Target: distance to the site's neighbours of 2.8701 Å for TaNb (P4/nmm), within 0.0060 Å. Setting to vary: share of Ta replaced by Hf. Calculations with PBE in VASP. The available settings are 0, 6.25, 12.5 and 25 %. Nothing in between can be run.

Run 1, at 6.25 %, gives 2.9242 Å. Over the target. A second setting is needed, 25 %. Result is 2.9953 Å. Last step made it worse. Reversed to 0 %. Value: 2.8723 Å. Close enough to 2.8701 Å. Search done after three runs.